**Finding the share of Sb replaced by As that gives BiSbTe2Se (single layer) a chosen mean nearest-neighbour distance**

For BiSbTe2Se (single layer), the aim is a mean nearest-neighbour distance of 2.8131 Å, within 0.0060 Å. The share of Sb replaced by As is varied, and each setting is calculated with PBEsol in GPAW. The accessible settings are limited to 0, 33.3, 66.7 and 100 %.

Starting at 0 %, the calculation returns 2.9402 Å. The first run used an extreme setting, and its value was too high. Only settings on one side therefore remain. The next run uses 33.3 %. It gives 2.8906 Å. A linear estimate based on the two most recent runs gives about 85 %. The nearest setting available is 100 %, and the result there is 2.8111 Å. With this value the target is reached within the tolerance. The search is complete.